A series of PBEsol calculations with FLEUR was used to identify the biaxial strain in the (001) plane at which the Fermi velocity of TiTaN2 (P4/mmm) comes to 8.66 ×10⁵ m/s, within 0.03 ×10⁵ m/s. The structures entering these calculations had been optimized with LDA. Calculations are available only at the following settings: 0, +0.8, +1.6 and +2.4 %.

An initial calculation at 0 % yields 9.01 ×10⁵ m/s.
The first run used the extreme setting and returned a value that was too high. This left settings on a single side of it, of which +0.8 % was tried next. The result was 8.86 ×10⁵ m/s.
Drawing a straight line through the two most recent runs gives an estimate of about +1.87 %. The nearest setting available is +1.6 %, which yields 8.68 ×10⁵ m/s.
The result is within the tolerance, so no further runs were required.